Search over the biaxial strain in the (110) plane for a target in-plane stress in NbP (I4_1md)

At which biaxial strain in the (110) plane does NbP (I4_1md) attain an in-plane stress of -4.9 GPa (tolerance 0.9 GPa)? This is addressed with SevenNet-0 calculations performed in SevenNet 0.13.0. Calculations are available only at the following settings: -3, -1.5, +1.5 and +3 %.

Starting at +1.5 %, the calculation returns 4.0 GPa.
The current value is too high. Since more stretching needs more tensile stress, the next run uses -1.5 % and gives -4.7 GPa.
This meets the target of -4.9 GPa within tolerance, and the search stops.